**Searching crystals that contain phosphorus for a given minimum direct gap**

Among 8 crystals that contain phosphorus, we look for one with a minimum direct gap within 0.03 eV of 1.69 eV. Calculations with rSCAN in VASP are run for one candidate at a time. The crystal structures were relaxed beforehand with PBEsol. The mean atomic mass of every candidate is already known and is listed below.

```
candidate,structure,mean atomic mass (u)
Al2AsP,Pmn2_1,40.0
Al4GaAs4P,R3m,50.8
Al2BAsP2,P3m1,33.6
Al2AsP,R3m,40.0
Al2SbP,P3m1,51.7
GaBP2,P3m1,35.6
AlGa2SbP2,Cm,58.4
BaLiP,P-6m2,58.4
```

The choice is guided by earlier results for crystals that contain phosphorus, in which a higher mean atomic mass mostly comes with a smaller minimum direct gap.

For the first candidate, BaLiP, the calculation gives 0.97 eV.

Too low. A lower mean atomic mass should help, so the next candidate is Al4GaAs4P, with a mean atomic mass of 50.8 u. It gives 1.69 eV.

Since this result lies within the tolerance, this crystal is the one sought.